Crystals with the rock-salt structure screened for a given maximum zone-centre phonon frequency without LO shift

This page records a search among 11 crystals with the rock-salt structure for a maximum zone-centre phonon frequency without LO shift of 117.3 cm⁻¹, within 10.0 cm⁻¹. Each candidate is calculated in turn with PBE in CP2K. From earlier calculations, the following values of bulk modulus are available for the candidates:

```
candidate  bulk modulus (GPa)
NbP                     169.5
YAs                      77.3
LuSe                     82.5
YS                       96.8
ScAs                     84.9
LaSb                     53.5
LuBi                     55.9
LaAs                     66.5
WC                      370.7
MgO                     144.8
ScP                      98.7
```

Among crystals with the rock-salt structure, a higher bulk modulus has mostly been found together with a higher maximum zone-centre phonon frequency without LO shift in earlier results. The choice of the next candidate was guided by this. For YAs, the first candidate, a maximum zone-centre phonon frequency without LO shift of 178.0 cm⁻¹ is calculated. With the result above the target, LaSb is calculated next, as its bulk modulus of 53.5 GPa is lower. This yields 123.1 cm⁻¹. This crystal is therefore the one that was sought, and the search ends after two runs.